The task is to locate the share of Zn replaced by Ag at which ZnPt (P4/mmm) reaches a Young's modulus of 186 GPa, with a tolerance of 3 GPa. Calculations were done with PBEsol in the unnamed code. Runs are available only at 0, 25, 50 and 75 %.

At 0 %, the starting point, the result is 195 GPa.

Run one was made at the end of the range and returned too high a value. That leaves settings on one side only. 50 % comes next and gives 171 GPa.

The next setting comes from a straight line through the last two runs, which hits the target at roughly 19 %. Nearest available is 25 %, with 186 GPa.

That is within tolerance of the target, so the search stops here.

For reference, the runs are tabulated here in the sequence in which they were carried out.

| share replaced (%) | Young's modulus (GPa) |
|---|---|
| 0 | 195 |
| 50 | 171 |
| 25 | 186 |